Finding a target shear modulus among crystals of space group Cmmm

The aim is to find, among 14 crystals of space group Cmmm, one with a shear modulus of 118.75 GPa, to within 5.00 GPa. Candidates are calculated one after another with PBEsol, using VASP.

The mean nearest-neighbour distance of each candidate is known from earlier calculations:

\begin{tabular}{lr}
\hline
candidate & mean nearest-neighbour distance (Å) \\
\hline
TiMo & 2.6383 \\
Sn4TeSe3 & 2.9848 \\
Si3CO8 & 1.6883 \\
Hf3MoN4 & 2.2029 \\
Mg3ZnS2O2 & 2.2387 \\
Al4RuOs & 2.5929 \\
HfSiGe2O8 & 1.8645 \\
Rb2Ca2BrCl5 & 2.8603 \\
Pb4TeSe3 & 3.0619 \\
Ge4TeSe3 & 2.7951 \\
Cs2Pb2I3Br3 & 3.1633 \\
FeCo & 2.4096 \\
ScAlIn2N4 & 2.1836 \\
CrSnO4 & 1.9341 \\
\hline
\end{tabular}

The choice is guided by a trend seen earlier for crystals of space group Cmmm. Those with a larger mean nearest-neighbour distance mostly show a lower shear modulus.

1. We start with Ge4TeSe3. Its shear modulus comes out as 46.97 GPa.
2. The value falls short, so the next choice is ScAlIn2N4, with a smaller mean nearest-neighbour distance of 2.1836 Å. It comes out at 116.99 GPa.

So this crystal meets the target 118.75 GPa, and no further candidates need to be checked.